Search over pressure for a target lattice parameter a of Co5Pd3Si2Ge2 (Pmm2)

The aim was to find the pressure at which the lattice parameter a of Co5Pd3Si2Ge2 (Pmm2) reached 3.955 Å, within 0.001 Å. This was determined by calculations with PBE in the unnamed plane-wave code. Runs were possible only at the following settings: 0, 1.5, 3 and 4.5 GPa.

Starting at 0 GPa, the calculation gave a value of 3.966 Å. The current value was too high, and because pressure usually shortens the lattice parameters, the search turned to the side this implied. At 3 GPa the result was 3.959 Å. Drawing a straight line through the two most recent results gave an estimate of about 4.7 GPa. At 4.5 GPa, the nearest setting available, the value was 3.955 Å. The value was within the tolerance, so the search concluded after three runs.